### Which of the crystals of space group P2_1/m has the wanted bulk modulus

The target is a bulk modulus of 205.1 GPa, within 7.0 GPa, and the candidates are 10 crystals of space group P2_1/m. Calculations with PET-OMat-S in UPET are run for one of them at a time.

Earlier calculations give the mean nearest-neighbour distance of each candidate, as listed below.

| candidate | mean nearest-neighbour distance (Å) |
|---|---|
| Ti2Ni2SiGe | 2.420 |
| Rb2Li2SeS | 2.823 |
| TiTaCo2Si2 | 2.392 |
| HfNb | 2.865 |
| TlGeI3 | 2.977 |
| TiNbCo2Si2 | 2.391 |
| Ti2NiIrSi2 | 2.431 |
| K6InAs3 | 3.091 |
| TiVCo2Si2 | 2.361 |
| Sc2AlN3 | 2.150 |

We are guided by earlier results for crystals of space group P2_1/m, in which those with a larger mean nearest-neighbour distance mostly show a lower bulk modulus.

First we calculate TiVCo2Si2 and obtain 187.8 GPa. The result falls short of the target. Next comes Sc2AlN3, with a smaller mean nearest-neighbour distance of 2.150 Å, and it gives 206.3 GPa. This is the crystal we were looking for, and the search ends here.